### Matching a target maximum gap near the Fermi level within antimony-doped crystals

Among 11 antimony-doped crystals, you look for a maximum gap near the Fermi level of 0.876 eV, with a tolerance of 0.070 eV. The calculations run one by one in GPAW with r2SCAN. Previous calculations supply the change in volume per atom of all candidates, listed below.

| candidate | crystal structure | defect | change in volume (%) |
|---|---|---|---|
| Ge4Te3Se | Pm | Sb-doped, cell of 32 atoms | 0.3 |
| Cd4Te3Se | R3m | Sb-doped, cell of 32 atoms | 1.0 |
| LiHS | Pmc2_1 | Sb-doped, cell of 24 atoms | 6.3 |
| Si3Ge3N8 | P31c | Sb-doped, cell of 28 atoms | 2.8 |
| Si2GeC | I-42d | Sb-doped, cell of 32 atoms | 1.2 |
| Si3Ge2Sn | P3m1 | Sb-doped, cell of 24 atoms | 0.2 |
| Al4GaInAs6 | C222 | Sb-doped, cell of 24 atoms | 2.1 |
| Mg2Ge | antifluorite | Sb-doped, cell of 24 atoms | 2.4 |
| SiGe2 | I-4m2 | Sb-doped, cell of 30 atoms | 1.8 |
| SiGeSnN4 | Imma | Sb-doped, cell of 28 atoms | 3.2 |
| Mg4Si2GeSnN8 | P1 | Sb-doped, cell of 32 atoms | 4.0 |

Among antimony-doped crystals, those with a larger change in volume per atom mostly have a larger maximum gap near the Fermi level in earlier results, and this guides our choice.

1. You start with Sb-doped Mg4Si2GeSnN8, which gives 2.096 eV.
2. Since the value exceeds the target, Sb-doped Cd4Te3Se comes next, with a smaller change in volume per atom of 1.0 %. It gives 0.838 eV.

That matches the target of 0.876 eV, and the search ends after two runs.